# Tuning the volume per atom of NiCu (Cmmm) by pressure

The workflow varies the pressure for NiCu (Cmmm). It stops when the calculated volume per atom is within 0.030 Å³ of 11.164 Å³. All runs use PBE in Quantum ESPRESSO. Runs are possible only at the following settings: 0, 3, 6, 9 and 12 GPa.

A first calculation is made at 0 GPa. It returns 11.367 Å³. The current value is too high. It is known that pressure lowers the volume per atom. The search therefore moves to 3 GPa, which gives 11.175 Å³. The target of 11.164 Å³ is reached within the tolerance. The search stops after two runs.